Volume per atom of ZnSnSeC (I2_12_12_1) as a function of strain along [010] under uniaxial stress

Goal: find the strain along [010] under uniaxial stress at which ZnSnSeC (I2_12_12_1) has a volume per atom of 19.08 Å³, within 0.01 Å³. We use PET-OMAD-S calculations in UPET. The data set covers -1.5, -0.75, 0, +0.75 and +1.5 % and no other settings.

First run: at +1.5 %, 19.20 Å³.

The last value was too high. It is known that stretching a crystal usually gives it more volume. The next run therefore uses 0 %, and the result is 19.14 Å³.

Drawing a straight line through the last two results puts the target near -1.50 %. The closest setting we can use is -1.5 %. The result is 19.08 Å³.

This is close enough to 19.08 Å³. The search is complete.